The aim is to find the share of Cl replaced by Br at which the lattice parameter a of LiCl (rock salt) reaches 5.2580 Å, within 0.0200 Å. This is determined by calculations with PBE in Quantum ESPRESSO. No settings other than 0, 25, 50, 75 and 100 % are accessible in the calculations.

The first setting tested was 0 %, giving 5.1489 Å. The first run was made at the extreme end of the available settings, and its result was too low. Only settings on one side therefore remain, and 50 % was taken next. It gave 5.3434 Å. A linear estimate from the last two results places the target near 28 %. The closest available setting is 25 %, which gave 5.2499 Å. At 25 %, the result of 5.2499 Å satisfies the target of 5.2580 Å. In total, three runs were needed.